## The thickness of a hydrogen-capped film with (0001) faces at which Sn (P6_3/mmc) reaches the wanted band gap

Our aim was to tune the thickness of a hydrogen-capped film with (0001) faces until the band gap of Sn (P6_3/mmc) came within 0.05 eV of 0.17 eV. All runs were done in GPAW with r2SCAN. The runs were limited to 3.8, 7.6, 15.1 and 22.7 Å, so no other settings were available to us.

The first run, at 3.8 Å, gives 0.91 eV. The value from the first run, at the extreme setting, was too high. With only one direction left to go, we moved on to 15.1 Å. This run gave 0.18 eV. This is close enough to 0.17 eV, and we are done after two runs.